## Finding the share of Pt replaced by Pd that gives ZnAlPt6 (P4/mmm) a desired density of states near the Fermi level

For ZnAlPt6 (P4/mmm), we searched for the share of Pt replaced by Pd that brings the density of states near the Fermi level to 0.75 states/eV per atom, allowing a deviation of 0.01 states/eV per atom, using PBEsol as implemented in VASP. Runs are available at 0, 16.7, 41.7 and 83.3 % and at no other settings.

Our first calculation was done at 0 %. It yields 0.68 states/eV per atom. Because the first run was already at a limit of the range and came out too low, the remaining choices all fall on one side. 41.7 % was next in line and produced 0.75 states/eV per atom. This is close enough to 0.75 states/eV per atom to satisfy the tolerance, and the search stops at this point.